Here the question is at which biaxial strain in the (001) plane the density of LaAlO3 (I4/mcm) comes to 6.304 g/cm³ (within 0.010 g/cm³). Calculations with PBE in VASP provide the answer. Runs are available at 0, +1, +2 and +3 % and at no other settings.

At 0 %, the starting point, the result is 6.381 g/cm³.

The value so far is too high. Since stretching a crystal usually lowers its density, the next run moved to +2 %, which gave 6.223 g/cm³.

Following a straight line through the two most recent runs, we expect the target around +1.0 %. At +1 %, the nearest available setting, we obtain 6.302 g/cm³.

The result falls within the tolerance, so this setting is the one we keep.